# Adjusting biaxial strain in the (001) plane to reach a chosen volume per atom in RuB2 (Pmmn)

Aim: find the biaxial strain in the (001) plane at which the volume per atom of RuB2 (Pmmn) reaches 8.94 Å³, within 0.02 Å³. Calculations with PBEsol in the unnamed code answer this. Only the settings 0, +0.8, +1.6 and +2.4 % can be computed.

The first run, at 0 %, gives 8.84 Å³. The value is too low. We know that stretching a crystal usually gives it more volume. So we move to +0.8 %. The result is 8.95 Å³. The target 8.94 Å³ is met within the tolerance. The search ends here. Interpolating between runs, the setting for exactly 8.94 Å³ is about +0.727 %.